### Finding the pressure that gives AlW2N3 (Immm) the volume per atom we want

At what pressure does the volume per atom of AlW2N3 (Immm) reach 9.04 Å³, to within 0.02 Å³? In this example we answer that question with PBEsol calculations in VASP. You cannot pick any setting you like, though. A run can be carried out at 0, 4, 8, 12 and 16 GPa only.

We begin at 0 GPa, which gives 9.43 Å³. So far the value is too high. Since pressure lowers the volume per atom, the next setting to try is 8 GPa, which gives 9.22 Å³. A straight line through the last two runs reaches the target at about 14.9 GPa. The nearest setting available is 16 GPa, which gives 9.04 Å³. That falls within the tolerance, and the search is complete.